## Finding a chosen Debye temperature among crystals of space group Cm that contain oxygen

Target: a Debye temperature of 515.5 K, within 10.0 K, for one of 15 crystals of space group Cm that contain oxygen. Calculations are done one at a time with MACE-MPA-0+D3(BJ) in MACE 0.3.16.

From previous calculations, the mean nearest-neighbour distance of each candidate is listed below.

```
candidate    mean nearest-neighbour distance (Å)
Zr3Hf3SN6O2                                 2.16
HfTi2Pb3O9                                  2.03
LuAl3O6                                     1.83
MgZn2Be2O5                                  1.76
LuAl2GaO6                                   1.83
Ba2CuAgO3                                   2.08
YAl2InO6                                    1.86
GePbN2O                                     1.90
ZrHf5N6O3                                   2.11
TaNbAl2O8                                   1.88
HfIn2SiO7                                   1.84
In2GeSnO7                                   1.90
ScAlO3                                      1.88
LuGa3O6                                     1.90
GdGa3O6                                     1.91
```

Among crystals of space group Cm that contain oxygen, a larger mean nearest-neighbour distance mostly goes with a lower Debye temperature, according to earlier results. The choice follows this. First candidate: LuGa3O6, with a Debye temperature of 424.4 K. To bring the value up, LuAl3O6 is chosen (mean nearest-neighbour distance 1.83 Å, smaller). Result: 562.8 K. The result is above target. Next comes YAl2InO6, whose mean nearest-neighbour distance is larger at 1.86 Å, and it gives 513.8 K. That matches. Search done after three runs.